Searching crystals of space group Pmm2 for a given net spin moment per atom

This entry searches 8 crystals of space group Pmm2 for one with a net spin moment per atom of 0.6 μB, within 0.1 μB. Each candidate is calculated in turn with PBEsol in VASP. The table below lists the volume per atom of each candidate, taken from earlier calculations.

```
candidate    volume per atom (Å³)
MnCoNi5Os                   11.06
CoCu2Ag                     12.58
Co5Re3                      12.00
CrFePdPt                    13.41
Fe2CoNi2Pt3                 12.58
MnFe2Ni6Pd3                 11.89
Co6NiPd                     10.97
NiPd2Pt                     13.75
```

Among crystals of space group Pmm2, a larger volume per atom has mostly gone with a smaller net spin moment per atom in earlier results. That is a useful guide for picking the next candidate. A first calculation for CrFePdPt yields a net spin moment per atom of 0.0 μB. That is below the target. Next comes Co5Re3, with a smaller volume per atom of 12.00 Å³, and it gives 0.6 μB. That is close enough to 0.6 μB, which makes this the crystal the search was after.